## A crystal with a target change in volume per atom from a set of point defects in crystals that contain selenium

One candidate at a time, MACE-MPA-0+D3(BJ) calculations in MACE give the change in volume per atom of 9 point defects in crystals that contain selenium, until one reaches 1.396 % within 0.090 %.

From earlier calculations, the candidates have the following distances to the site's neighbours.

```
candidate	crystal structure	defect	mean distance to neighbours (Å)
HfSn2SeS5	P3m1	P-doped, cell of 36 atoms	2.5471
WMoSe4	P-3m1	25% Sb	2.8074
Al4TeSeS2	P3m1	Hg-doped, cell of 32 atoms	2.6816
Mo2TeSe2S	P3m1	I-doped, cell of 24 atoms	2.7760
MgZn3Se2S2	P3m1	Cd-doped, cell of 32 atoms	2.5916
Mo2TeSeS2	P3m1	Bi-doped, cell of 24 atoms	2.8489
Cd3TeSe2	P3m1	As-doped, cell of 54 atoms	2.5848
Cd3TeSeS	Cm	Sb-doped, cell of 24 atoms	2.7520
GaIn3Se4	P3m1	6.25% Sb, −2% biaxial strain in the (0001) plane	2.7921
```

Among point defects in crystals that contain selenium, a larger distance to the site's neighbours has mostly gone with a larger change in volume per atom in earlier results. The search uses this as a guide.

As-doped Cd3TeSe2 comes first and gives 0.088 %. This is too low, so a crystal with a larger distance to the site's neighbours is next: Hg-doped Al4TeSeS2, at 2.6816 Å. It gives 1.968 %. Too high, so we move to a smaller distance to the site's neighbours: Cd-doped MgZn3Se2S2, with 2.5916 Å, gives 1.444 %. The result is within tolerance, and the search ends with this crystal after three runs.